We want to know at which biaxial strain in the (0001) plane the volume per atom of HfSe2 (CdI2 type) comes to 22.956 Å³, allowing a deviation of 0.030 Å³. Calculations with LDA in SIESTA give the answer. Keep in mind that the settings are fixed in advance. Only -1.5, -1, -0.5 and 0 % can be used.

A first calculation at 0 % yields 23.358 Å³.

At this point the value is too high. It is known that stretching a crystal usually gives it more volume, so the search moves to -0.5 %. The result there is 23.166 Å³.

The last two runs define a straight line, which crosses the target at about -1.05 %. At -1 %, the nearest available setting, the result is 22.974 Å³.

This is within the tolerance, so the search ends after three runs.